The biaxial strain in the (0001) plane is to be found at which ZnSe (wurtzite) has a strain normal to the plane of 1.282 %, within 0.100 %. Calculations are done with Stillinger-Weber in LAMMPS. The available settings are limited to -1.5, -0.75, +0.75 and +1.5 %.

The search begins at +0.75 %, which gives -0.609 %.

So far the result is too low. It is known that a crystal that is stretched in a plane usually gets thinner across it. The next setting was therefore -1.5 %, which gave 1.253 %.

At -1.5 % the result, 1.253 %, meets the target. The search stops here.